For AlSb (zinc blende), the aim is to find the biaxial strain in the (111) plane at which the minimum direct gap becomes 1.586 eV, within 0.030 eV. This was done with PBE+D3(BJ), using SIESTA. I should say that runs are possible at -1.2, 0, +1.2 and +2.4 % and at nothing in between.

I started at +2.4 %, which gave 1.093 eV.

The first run was at one end of the available settings, and its result came out too low. That leaves only the settings on one side, so the next run used 0 %, which gives 1.603 eV. That meets the target within the tolerance, so there was no need to go further. In all, the search used two runs.